Adjusting biaxial strain in the (0001) plane to reach a target static permittivity in GaAlN2 (P3m1)

Calculations with PBEsol in VASP are used to find at which biaxial strain in the (0001) plane the static permittivity of GaAlN2 (P3m1) equals 9.9, within 0.1. Calculations are available only at -2, -1, 0, +1 and +2 %.

The search begins at 0 %, which gives 9.4. The result lies below the target. Since one run cannot show the direction, a second one is made at +1 %. It yields 9.6. By a linear estimate from the last two runs, the target lies at about +2.5 %. The closest setting that can be used is +2 %, and it gives 9.9. The target is reached within the tolerance, and the search finishes here.